Using PBEsol in Quantum ESPRESSO 7.5, we looked for the biaxial strain in the (100) plane at which the minimum direct gap of La4Y2O9 (C2/m) equals 3.883 eV to within 0.004 eV. Because runs can only be done at -2.25, -1.5, -0.75 and 0 %, the question has to be settled at one of these settings.

The first run, at -1.5 %, gives 3.853 eV. Since the value is too low and one point alone gives no direction, we try 0 % next, which yields 3.911 eV.

Fitting a straight line through the two most recent results gives about -0.72 %, and the nearest setting, -0.75 %, yields 3.884 eV. The result is within the tolerance, which completes the search after three runs.

The runs discussed so far are summarised below, from first to last.

| strain (%) | minimum direct gap (eV) |
|---|---|
| -1.5 | 3.853 |
| 0 | 3.911 |
| -0.75 | 3.884 |